The task is to find the biaxial strain in the (110) plane that brings the Fermi velocity of Fe (bcc) to 5.063 ×10⁵ m/s, within 0.009 ×10⁵ m/s. Each run uses r2SCAN in Quantum ESPRESSO 7.5. The crystal structures come from an earlier relaxation with a different method, PBEsol. Runs are possible at 0, +1, +2 and +3 % only.

The search begins at 0 %, which yields 5.131 ×10⁵ m/s. The first result, from a setting at the end of the range, lies above the target. The remaining settings all lie on one side, and the search picks +1 % from them. This run returns 5.062 ×10⁵ m/s. The value falls within the tolerance of the target, which ends the search. Between the runs, interpolation gives about +0.99 % for exactly 5.063 ×10⁵ m/s.